For AlIn7AsP7 (Pm) I look for the biaxial strain in the (001) plane that brings the density to 4.597 g/cm³, give or take 0.005 g/cm³, using r2SCAN in VASP. Runs are possible at 0, +0.5, +1 and +1.5 % only, so I have to work with those points.

Run 1, at +1 %, gives 4.533 g/cm³.

The value so far is too low. Since stretching a crystal usually lowers its density, I moved to +0.5 %, which gives 4.566 g/cm³.

The linear estimate from the last two runs is about +0.03 %. Nearest setting available: 0 %. Result: 4.598 g/cm³.

This is close enough to 4.597 g/cm³, and the search ends.